At which biaxial strain in the (001) plane does TiNbGa2 (Pmmm) reach a Fermi velocity of 4.84 ×10⁵ m/s, within 0.02 ×10⁵ m/s? We determine this by revPBE calculations with FLEUR. Before these calculations, all structures were relaxed with LDA. No settings other than -2.25, -1.5, -0.75 and 0 % can be used for a run.

Run 1 is made at 0 %. Result: 4.72 ×10⁵ m/s.

Because the opening run was made at an extreme setting and already gave a value that is too low, the search can only move in one direction. We continue with -1.5 %, which yields 4.95 ×10⁵ m/s.

The last two runs, joined by a straight line, point to roughly -0.78 %. At -0.75 %, the nearest setting available, the result is 4.83 ×10⁵ m/s.

The result is within the tolerance, which completes the search. In total we made three runs.